Which of 16 crystals of space group R3m that contain sulfur has a band gap of 0.204 eV, within 0.050 eV? We calculate the band gap for one candidate at a time, with PBEsol in FLEUR. The crystal structures come from an earlier relaxation with PBE.

Each candidate comes with a known mean atomic mass, listed below.

| candidate | mean atomic mass (u) |
|---|---|
| CdPbS2 | 96 |
| Cd5Se2S3 | 82 |
| InCuSeS | 72 |
| ZnCdSeS | 72 |
| CrAgSeS | 68 |
| ZnCd2HgSe2S2 | 89 |
| Zn2TeS | 73 |
| Zn2SeS | 60 |
| CdZnS2 | 60 |
| Cd5SeS4 | 77 |
| CuSbSO | 58 |
| Cd2TeS | 96 |
| SnPbTeS | 121 |
| Mg2TeS | 52 |
| MgPbSeS | 86 |
| CdHgSeS | 106 |

Earlier data on crystals of space group R3m that contain sulfur show a trend. Those with a higher mean atomic mass mostly have a smaller band gap. We let this trend guide the search.

We start with Mg2TeS. The result is 1.341 eV. Above the target. Next comes CdPbS2, with a higher mean atomic mass of 96 u. It gives 1.333 eV. We need a lower value, so we move to a higher mean atomic mass. SnPbTeS has 121 u and gives 0.217 eV. This crystal fits the target of 0.204 eV. We end the search here.